Our goal is a Young's modulus of 62.5 GPa, within 5.0 GPa, among 16 crystals of space group Imm2 that contain phosphorus. We compute the Young's modulus of one candidate after another with SevenNet-0 in SevenNet.

Previous calculations supply the formation energy for all candidates, which the table shows.

\begin{tabular}{lr}
\hline
candidate & formation energy (eV/atom) \\
\hline
Ta3Nb3As2P4 & -0.79 \\
TaNb5As2P4 & -0.83 \\
Al3As2P & -0.55 \\
In5AsP4 & -0.22 \\
In3As2P & -0.22 \\
AlGa4PN4 & -0.38 \\
TaNbAsP & -0.74 \\
AlGaInP3 & -0.42 \\
Ta2AsP & -0.68 \\
Al2In3As4P & -0.34 \\
Al2In3P5 & -0.38 \\
In3Sb2P & -0.12 \\
Ga5As4P & -0.36 \\
Sc2Al2GaP5 & -0.71 \\
Al3AsP2 & -0.60 \\
Ga3SbAsP & -0.28 \\
\hline
\end{tabular}

Among crystals of space group Imm2 that contain phosphorus, a higher formation energy mostly goes with a lower Young's modulus, according to earlier results. This guides our next pick.

We begin the search with Ta3Nb3As2P4 and obtain 164.0 GPa. The value is too high. Next comes Ga3SbAsP, whose formation energy of -0.28 eV/atom is higher, and it gives 58.2 GPa. This is the crystal we are looking for, so the search stops here.